Finding the pressure that gives Ti4CN3 (Pmmm) a set lattice parameter a

We calculate the lattice parameter a of Ti4CN3 (Pmmm) with PBEsol in the unnamed code at several values of the pressure until it equals 2.977 Å within 0.002 Å. The calculations can be run at 0, 3, 6, 9 and 12 GPa and at no other setting.

The first run, at 0 GPa, gives 2.987 Å.

The value is too high. Since pressure usually shortens the lattice parameters, the next setting is 6 GPa, which gives 2.968 Å.

A linear estimate puts the target at about 3.2 GPa, so 3 GPa is next and gives 2.977 Å.

This meets the target: 3 GPa gives 2.977 Å, after three runs.